Problem: find the share of Cl replaced by I for which the lattice parameter a of NaCl (rock salt) is 4.17 Å, within 0.03 Å. Method: calculations with PBEsol, carried out in SIESTA. The available settings are 0, 33.3, 66.7, 83.3 and 100 %, and no other values can be run.

A first run is made at 0 %, and it gives 3.97 Å.

Next comes 66.7 %, which gives 4.38 Å. It is chosen because the first run, made at the extreme setting, gave a value that was too low, so only settings on the opposite side are left to try.

A straight line through the last two runs reaches the target at about 33 %. The nearest available setting is 33.3 %, which gives 4.18 Å.

No more runs are needed, since this result is within the tolerance of the target.